### Finding the biaxial strain in the (001) plane that gives GaIn2As2P (Cm) its wanted volume per atom

For GaIn2As2P (Cm), we search for the biaxial strain in the (001) plane that yields a volume per atom of 27.20 Å³ within 0.06 Å³, running SevenNet-l3i5 calculations in SevenNet. Runs are available at -2, -1, 0, +1 and +2 % and at no other settings.

A first run at 0 % returns 26.55 Å³.

The value so far is too low. Since stretching a crystal usually gives it more volume, the search moves to +1 %, which gives 26.88 Å³.

Drawing a straight line through the two latest results puts the target near +2.0 %. At +2 %, the closest setting on offer, the result is 27.21 Å³.

The value now falls within the tolerance, which ends the search after three runs.